I ran PBEsol in VASP 6.6.1 to find the strain along [001] under uniaxial stress at which ScAl2InN4 (I-4) reaches a uniaxial stress of 1.7 GPa. The tolerance was 0.3 GPa. The settings available to me are -2.4, -1.2, +1.2 and +2.4 %, and nothing in between.

Starting at -1.2 %, I got -1.0 GPa. The current value is too low. The relevant fact here is that more stretching needs more tensile stress. Following it, the next setting is +1.2 %. That run gives 1.2 GPa. Still short of the target, though in the right direction. At +2.4 % the result is 2.5 GPa. So there is no setting that works. 1.7 GPa lies between what +1.2 % and +2.4 % give, and they are adjacent. Both results are outside the tolerance. Of the two, +1.2 % is closer at 1.2 GPa. A straight-line estimate gives about +1.7 % for the target.